**Searching crystals of space group C2/m for a target mean nearest-neighbour distance**

Among 9 crystals of space group C2/m, we are looking for a mean nearest-neighbour distance of 1.98 Å, within 0.02 Å, calculating one candidate after another with r2SCAN in VASP 6.6.1.

Here is the mean atomic mass of each candidate, which we already know:

```json
[
  {"candidate": "TiO", "mean atomic mass (u)": 32},
  {"candidate": "CrP2", "mean atomic mass (u)": 38},
  {"candidate": "Hf3Ta2N5", "mean atomic mass (u)": 97},
  {"candidate": "GaSbO4", "mean atomic mass (u)": 43},
  {"candidate": "Cd2Sn3O8", "mean atomic mass (u)": 55},
  {"candidate": "YScAlN3", "mean atomic mass (u)": 34},
  {"candidate": "Zr2W3Si4", "mean atomic mass (u)": 94},
  {"candidate": "Y2C3N6", "mean atomic mass (u)": 27},
  {"candidate": "Ti4Ta3VC8", "mean atomic mass (u)": 55}
]
```

Earlier results for crystals of space group C2/m show that those with a higher mean atomic mass mostly have a larger mean nearest-neighbour distance. We use this to guide the choice.

Our first calculation, for CrP2, gives 2.30 Å. That is too high, so we moved to a crystal with a lower mean atomic mass: Y2C3N6, at 27 u. It gives 1.43 Å. A straight line through the last two results puts the target at a mean atomic mass of about 34 u. Of the candidates left, YScAlN3 comes closest, with 34 u, and it gives 2.10 Å. From the last two points, a straight line suggests a mean atomic mass of about 33 u. We picked TiO, the closest remaining candidate at 32 u, and got 2.04 Å. After four runs, we have not found the crystal we were looking for. The results and the search rule point to a mean atomic mass between 27 u and 32 u, aiming at 1.98 Å, yet no candidate left to try has a value there. Of everything computed, TiO came closest with 2.04 Å.